Search among crystals of space group C2 for a given band gap

The question is which of 14 crystals of space group C2 reaches a band gap of 3.4 eV, within 0.2 eV. Candidates are calculated one after another using PBEsol in Quantum ESPRESSO.

Known formation energy of the candidates, taken from earlier calculations:

| candidate | formation energy (eV/atom) |
|---|---|
| KLiTa2O6 | -2.688 |
| ZrNbSi2Ge2 | -0.577 |
| LiNbP3HO10 | -2.049 |
| TaNb3N4 | -1.347 |
| LiTaP3HO10 | -2.028 |
| Si2SnO6 | -2.335 |
| Ti3GeO8 | -2.692 |
| ZnCu2SnSe2S2 | -0.422 |
| LiVP3HO10 | -2.145 |
| LaScSi2O7 | -3.261 |
| GaAlN2 | -0.865 |
| Y2ScAl2GaN6 | -1.263 |
| Si5Ge2C3 | 0.115 |
| TaNb2CN2 | -1.022 |

For crystals of space group C2, earlier calculations found a smaller band gap mostly where the formation energy is higher. The next candidate is picked on that basis.

First candidate: Si5Ge2C3, with a band gap of 0.5 eV. Since the value is too low, TaNb3N4 is tried next for its lower formation energy of -1.347 eV/atom. It gives 0.4 eV. Against the rule of thumb, TaNb3N4 moved the result away from the target. So the formation energy is not the only factor. Searching on. To raise the result, the next crystal has a lower formation energy: LaScSi2O7, at -3.261 eV/atom. Its calculation gives 4.7 eV. Linear estimate from the last two results: a formation energy of about -2.682 eV/atom. Next is KLiTa2O6 (-2.688 eV/atom), the closest left, with 4.3 eV. Since the value is too high, LiVP3HO10 is tried next for its higher formation energy of -2.145 eV/atom. It gives 0.0 eV. That is below the target, so the next candidate should have a lower formation energy: Si2SnO6, whose formation energy is -2.335 eV/atom. It gives 3.3 eV. Found after six runs: this crystal is within the tolerance of the target value.